### Finding the biaxial strain in the (001) plane that gives SiC (zinc blende) the wanted mean nearest-neighbour distance

At what biaxial strain in the (001) plane does the mean nearest-neighbour distance of SiC (zinc blende) come to 1.880 Å, within 0.001 Å? This is settled by calculations with GPAW using SCAN. Calculations are available only at -1, -0.5, 0, +0.5 and +1 %, so the answer has to be drawn from these settings.

A calculation at 0 % provides the starting value of 1.888 Å. The result so far was too high, and since stretching a crystal usually moves its atoms apart, the next run used -0.5 %, which gave 1.884 Å. Linear estimation from the two most recent results places the target near -1.00 %. The closest setting on offer is -1 %, where the result is 1.880 Å. The result is therefore close enough to the target, and the search concluded after three runs.